### Searching crystals that contain gallium for a given minimum direct gap

Among 12 crystals that contain gallium, one with a minimum direct gap of 3.05 eV is sought, within 0.20 eV. The minimum direct gap comes from HSE06 runs in the unnamed code, one candidate after the other. Earlier calculations give the volume per atom of each candidate:

| candidate | structure | volume per atom (Å³) |
|---|---|---|
| GaInCu2S4 | I-4 | 20.229 |
| AlGaIn2S4 | I-42m | 23.628 |
| GaBiO3 | Pcca | 14.020 |
| MgGaInSe4 | R3m | 25.957 |
| ZnGaAgSe3 | Cm | 24.492 |
| Ba2Al3GaO8 | P3 | 15.177 |
| Ga3In2P5 | R3m | 22.480 |
| Ga2S3 | Cc | 22.300 |
| AlGaCu2SeS3 | P1 | 19.571 |
| Ga2O3 | C2/m | 10.533 |
| YGaO3 | R-3c | 10.933 |
| Al2Ga4As3P3 | P3m1 | 21.664 |

Earlier results for crystals that contain gallium suggest that a larger volume per atom usually comes with a smaller minimum direct gap. The search uses this.

1. For AlGaCu2SeS3, the first candidate, the minimum direct gap comes out as 2.38 eV.
2. That is too low, so the next candidate has a smaller volume per atom: GaBiO3, at 14.020 Å³. It gives 3.18 eV.

A match. Search finished after two runs.